The goal is a volume per atom of 10.823 Å³ for TiTa5C6 (Cmmm), within 0.010 Å³. We look for the strain along [100] under uniaxial stress that gives it. The runs use PET-MAD-S 1.6 in UPET. Nothing between the listed points is computed. The available settings are -1.5, -0.75, 0, +0.75 and +1.5 %.

First try: +1.5 %. That gives 11.086 Å³. The value came out too high. What we know is that stretching a crystal usually gives it more volume. So +0.75 % is the sensible next step. It gives 11.022 Å³. From a straight line through the last two runs, the target sits at roughly -1.58 %. Running at -1.5 %, the closest option, gives 10.828 Å³. This meets the target 10.823 Å³ within the tolerance. No more runs are needed.